My goal was to find, among 9 crystals that contain caesium, one whose effective hole mass comes to 1.96 mₑ within 0.07 mₑ. I ran r2SCAN calculations in the unnamed code for one candidate at a time. Earlier calculations give the band gap for each candidate, as follows:

\begin{tabular}{lr}
\hline
candidate & band gap (eV) \\
\hline
CsSb4F13 (I-4) & 5.2 \\
CsLaZrHfO6 (Cm) & 3.6 \\
CsBaBr3 (Pnma) & 5.0 \\
Cs3LaLu2S6 (C2/m) & 2.6 \\
CsRbO2 (Imm2) & 2.2 \\
CsKAgSbCl6 (F-43m) & 1.6 \\
Cs2GePbI6 (Fm-3m) & 1.2 \\
CsGeI3 (R3m) & 1.1 \\
CsF (rock salt) & 6.1 \\
\hline
\end{tabular}

Earlier results for crystals that contain caesium show that those with a larger band gap mostly have a larger effective hole mass, so I used that to guide my choice.

First up was Cs2GePbI6, at 0.10 mₑ.

That was too low. I tried Cs3LaLu2S6 next, with a band gap of 2.6 eV, which is larger, and found 0.64 mₑ.

A linear estimate from the two latest results gives a band gap near 6.0 eV. I picked CsF, whose band gap of 6.1 eV is closest, and found 1.97 mₑ.

So this is the crystal I was looking for, and I stopped after three runs.